### Locating a target ionisation energy among films with (11-20) faces

Which of 11 films with (11-20) faces has an ionisation energy of 11.239 eV, within 0.090 eV? The ionisation energy is calculated with HSE06@PBE in GPAW for one candidate at a time. All structures used here had first been relaxed with PBEsol.

The band gap of every candidate is known from previous calculations and is collected in the following table.

\begin{tabular}{lrrr}
\hline
candidate & crystal structure & film & band gap (eV) \\
\hline
CsNbF6(11-20) & R-3 & 12.0 Å & 8.1 \\
YNbSN2(11-20) & P-6m2 & 5.5 Å & 2.1 \\
ZnSiN2(11-20) & P3m1 & 6.1 Å & 2.8 \\
ZnCdSeS(11-20) & R3m & 6.0 Å & 2.8 \\
AlIn2Sb3(11-20) & P3m1 & 9.1 Å & 1.3 \\
YHSe(11-20) & P-6m2 & 5.7 Å & 2.0 \\
Ca2SbCl(11-20) & P3m1 & 4.6 Å & 2.0 \\
ZnTe(11-20) & wurtzite & 12.8 Å & 2.7 \\
CdZnS2(11-20) & P3m1 & 5.9 Å & 3.3 \\
Mg2SeS(11-20) & R-3m & 5.6 Å & 1.4 \\
Ca2NCl(11-20) & R-3m & 7.2 Å & 2.1 \\
\hline
\end{tabular}

Since earlier results for films with (11-20) faces mostly pair a larger band gap with a higher ionisation energy, the candidates are chosen accordingly.

The calculation for the first candidate, YHSe(11-20), yields 4.810 eV.

Since the value is too low, CdZnS2(11-20) is chosen next for its larger band gap of 3.3 eV. It yields 6.841 eV.

This is too low, so a crystal with a larger band gap comes next: CsNbF6(11-20), with a band gap of 8.1 eV. It gives 11.220 eV.

The result agrees with 11.239 eV within the tolerance, which identifies this crystal as the one sought.